The question is at which biaxial strain in the (110) plane the minimum direct gap of AlAs (zinc blende) reaches 1.722 eV, within 0.020 eV. This can be answered with calculations using PBEsol in Quantum ESPRESSO 7.5. Runs can be set up at -0.75, 0, +0.75 and +1.5 %, but not at any setting other than these.

The first run, at 0 %, gives 1.869 eV. Since the result is too high and a single run cannot tell the direction, I checked +1.5 % as well. The result there is 1.573 eV. A straight line through the last two runs reaches the target at about +0.74 %. The nearest available setting is +0.75 %, which gives 1.725 eV. This result is close enough to 1.722 eV, and the search ends after three runs.